### Which of the crystals that contain bromine has the wanted minimum direct gap

We look for a crystal with a minimum direct gap of 4.4 eV within 0.2 eV among 13 crystals that contain bromine. Each candidate gets its own rev-vdW-DF2 calculation in CP2K 2026.2. From earlier calculations we already know the formation energy of every candidate. The table collects these values.

| candidate | formation energy (eV/atom) |
|---|---|
| K2Ca2BrCl5 (Cmmm) | -2.3670 |
| K3BaSe2Br (P4/mmm) | -1.5275 |
| CsRbPdBr5Cl (Imm2) | -1.3186 |
| Rb2Ca2BrCl5 (Cmmm) | -2.4180 |
| Cs2BaSnBr2Cl4 (I4/mmm) | -1.9622 |
| CsRbPdBr5F (Imm2) | -1.4155 |
| NaBr (rock salt) | -1.7725 |
| Cs3RbBr4 (Im-3m) | -2.0892 |
| Cs2Ca2BrCl5 (Cmmm) | -2.4821 |
| Cs2SnPbBr2Cl4 (I4/mmm) | -1.6124 |
| Cs2CdSnBr2Cl4 (I4/mmm) | -1.6107 |
| Sr2H2BrCl (P4mm) | -1.6556 |
| NaInBr4 (R-3m) | -1.1343 |

We let earlier results guide the choice: for crystals that contain bromine, the minimum direct gap is mostly smaller where the formation energy is higher.

We start with NaInBr4, which gives 1.2 eV. Since the value is too low, we choose Cs2BaSnBr2Cl4, with a lower formation energy of -1.9622 eV/atom, and obtain 3.3 eV. A linear estimate from the last two results suggests a formation energy of roughly -2.3959 eV/atom. The closest remaining candidate is Rb2Ca2BrCl5 (-2.4180 eV/atom), which yields 4.5 eV. With this the target 4.4 eV is reached, and this crystal is our answer. The search uses three runs.